### Dependence of the band gap of GeSnN2 (Ima2) on biaxial strain in the (010) plane

The aim is to find the biaxial strain in the (010) plane at which the band gap of GeSnN2 (Ima2) reaches 0.910 eV, within 0.010 eV. Calculations with r2SCAN in GPAW are used to answer this. For the relaxation of the structures, which was done first, PBE was used. Calculations are available only at -3, -1.5, 0, +1.5 and +3 %, so the question can be answered only for these settings.

The first run, at 0 %, gives 0.974 eV. With the result above the target and no direction yet known, a second run at -1.5 % is needed. It gives 0.915 eV. The result is close enough to the target value of 0.910 eV, so the search ends after two runs.